# Ge7SnTe3Se5 (Pm): finding the right share of Te replaced by S for a target density

What share of Te replaced by S puts the density of Ge7SnTe3Se5 (Pm) at 5.26 g/cm³? Within 0.03 g/cm³ is good enough. We try settings one by one with rev-vdW-DF2 in VASP. We can't pick any setting we like. We can run at 0, 33.3, 66.7 and 100 %, and only there.

At 0 %, the result is 5.66 g/cm³. That's our starting point.

Too high at the extreme setting. So we can drop that end and look only the other way. 66.7 % is next. The result is 5.27 g/cm³.

That is within the tolerance. We stop here.